Aim: to find the strain along [110] under uniaxial stress at which the transverse strain of Al4CuRh (I422) reaches −0.314 %, within 0.060 %. Method: PBE calculations in VASP 6.6.1. No setting other than -2, -1, +1 and +2 % can be used in the runs.

At −2 % the first result is 0.666 %. At this stage the result is too high, and a crystal that is stretched in one direction usually shrinks across it. Setting +1 % is therefore run next. It gives −0.313 %. The value is within the tolerance, which ends the search after two runs.